For MoSiSn (P3_212), the biaxial strain in the (0001) plane is varied until the volume per atom equals 16.01 Å³ within 0.03 Å³. Each run uses PBEsol in the unnamed plane-wave code. The available settings are restricted to -3, -2, -1 and 0 %.

At 0 %, the first calculation yields 16.22 Å³. With the result too high, the search turns to the side indicated by physics: stretching a crystal usually gives it more volume. Accordingly, −1 % is run next and returns 16.00 Å³. This is within the tolerance of the target, and the search stops after two runs. Between the runs, the interpolated setting for exactly 16.01 Å³ is about −0.95 %.